The question is which of 11 crystals that contain boron has a band gap of 4.759 eV, within 0.200 eV. I calculate the band gap with G0W0@PBE in VASP, one candidate at a time. These values use structures that I first relax with PBE. Each candidate's mean atomic mass, already known beforehand, is in the table below.

\begin{tabular}{lr}
\hline
candidate & mean atomic mass (u) \\
\hline
B2SbAs (P3m1) & 55 \\
AlB3N4 (P3m1) & 14 \\
Sc2InBN4 (P3m1) & 34 \\
B2SbAs (P-4m2) & 55 \\
AlB3N4 (P-43m) & 14 \\
NaBF4 (Cmcm) & 18 \\
CaSnB2O6 (R-3) & 28 \\
AlIn2BN4 (P3m1) & 40 \\
Al2In3BN6 (P31m) & 41 \\
YAl4BN6 (P3m1) & 24 \\
AlIn2BO6 (R32) & 36 \\
\hline
\end{tabular}

I let earlier results for crystals that contain boron guide the choice. In those, the band gap is mostly smaller where the mean atomic mass is higher.

The first candidate is NaBF4, with a band gap of 12.497 eV. The value is too high. Next is B2SbAs (P3m1), with a higher mean atomic mass of 55 u, and it gives 1.145 eV. A straight line through the last two results puts the target at a mean atomic mass of about 43 u. Of the crystals left, Al2In3BN6 comes nearest (41 u), and it gives 1.432 eV. The result falls short, so a crystal with a lower mean atomic mass comes next. For CaSnB2O6 (28 u) I get 5.959 eV. Going by a straight line through the last two results, the target lies near a mean atomic mass of 31 u. The closest remaining candidate is Sc2InBN4, at 34 u, which gives 1.668 eV. The search stops here. Going by the results and the rule that guides the search, the crystal we want has a mean atomic mass from 28 u to 34 u. No remaining candidate falls there, and the nearest value I find is 5.959 eV, for CaSnB2O6.